Which strain along [1-100] under uniaxial stress gives MoN (NiAs type) a density of 9.14 g/cm³, within 0.01 g/cm³? To find out, we calculate the density with PBE in Quantum ESPRESSO at several settings. We can carry out runs at -2, -1, 0, +1 and +2 % and at no other settings.

The search opens with a run at +1 %, which gives 9.04 g/cm³.

So far the value is too low. Physics gives a clear hint here: stretching a crystal usually lowers its density. Following that hint, we move to 0 % and obtain 9.09 g/cm³.

A linear estimate from the last two runs puts the target near -1.0 %. The nearest setting we can use is -1 %, and it gives 9.14 g/cm³.

We have our answer: -1 %, giving 9.14 g/cm³. It took three runs to get there.